Question: at which biaxial strain in the (10-10) plane does the minimum direct gap of MgCd2S3 (P6_3mc) reach 1.570 eV, within 0.001 eV? Calculations with PBE in Quantum ESPRESSO 7.5 are used to find out. Calculations are limited to -1, 0, +1 and +2 %.

Starting at 0 %, the calculation gives 1.568 eV.

With the value below target, the next run goes to +1 % to see the trend. It gives 1.490 eV.

That step made things worse, so the search turns round to −1 %. Result: 1.570 eV.

This meets the target of 1.570 eV. Search ends.